The question now is at which number of layers the band gap of MoS2 (P6_3/mmc) reaches 1.757 eV, to within 0.050 eV. I answer it with HSE06@PBE calculations in GPAW. Before these calculations, the structures had been relaxed with another method, namely PBE+D3(BJ). Runs are possible at 1, 2, 3 and 5 layers, and at no other settings.

Starting at 3 layers, I find 1.544 eV. This falls short of the target. To see which way the value moves, I add a run at 5 layers and get 1.371 eV. That moved away from the target. The next run is therefore at 1 layer, on the other side, and gives 2.444 eV. With the target somewhere between the results at 1 layer and 3 layers, I choose 2 layers next. There I get 1.770 eV. This is near enough to 1.757 eV, and the search is finished.